The question is which of 13 crystals of space group Fm-3m has a band gap of 4.397 eV, to within 0.200 eV. To answer it, we calculate the band gap candidate by candidate, using r2SCAN in the unnamed plane-wave code.

From earlier calculations we already know the formation energy of each candidate. Here they are:

| candidate | formation energy (eV/atom) |
|---|---|
| NiCu6Pt | -0.05 |
| CaLaTa2O6 | -2.98 |
| Sr6ZrO8 | -3.17 |
| KNb2BiO6 | -2.28 |
| Sr2LaNbO6 | -3.15 |
| Fe7Cu | 0.11 |
| Cs2GeF6 | -3.02 |
| ScTaPb2O6 | -2.58 |
| ZrNbPb2O6 | -2.40 |
| Ca2GaOsO6 | -2.21 |
| Ba2TiSiO6 | -3.12 |
| Sr2MgReO6 | -2.72 |
| Ca2LiReO6 | -2.47 |

Earlier results tell us something useful about crystals of space group Fm-3m: when the formation energy is higher, the band gap is mostly smaller. This guides which candidate we pick.

For Ca2GaOsO6, the first one we try, the band gap is 0.686 eV. That is too low, so next we try a crystal with a lower formation energy: Sr6ZrO8, whose formation energy is -3.17 eV/atom. It gives 4.328 eV. This crystal matches the target of 4.397 eV, so we are done after two runs.